## Search among crystals of three elements for a crystal with a given formation energy

I want to find, among 12 crystals of three elements, one with a formation energy of -0.6756 eV/atom, within 0.0500 eV/atom. I compute the candidates one after another with PBEsol in SIESTA 5.4.2.

Known beforehand is the mean atomic mass of each candidate, as listed here:

```
candidate,structure,mean atomic mass (u)
RuWMo2,Heusler,119.20
TiVSi2,Cmmm,38.74
Li6Tl5Cd,P3m1,98.00
AlGa2N3,P6_3mc,34.74
AgSbSe2,P3m1,96.89
VTl3S4,I-43m,99.04
Ti2SiSn,Pmmm,60.63
AlCu2Ru,P-3m1,63.79
Sc4AlN5,R-3m,27.68
NbVC2,P-6m2,41.97
ZrV2C,Cmcm,51.28
In8CuAu,C222,117.91
```

Among crystals of three elements, a higher mean atomic mass has mostly gone with a higher formation energy in earlier results. I let this guide my choice.

For the first candidate, Sc4AlN5, the result is -2.1829 eV/atom. The value is below the target. I move to VTl3S4, whose mean atomic mass is higher (99.04 u), and obtain -0.6752 eV/atom. That matches the target of -0.6756 eV/atom within the tolerance, and I stop after two runs.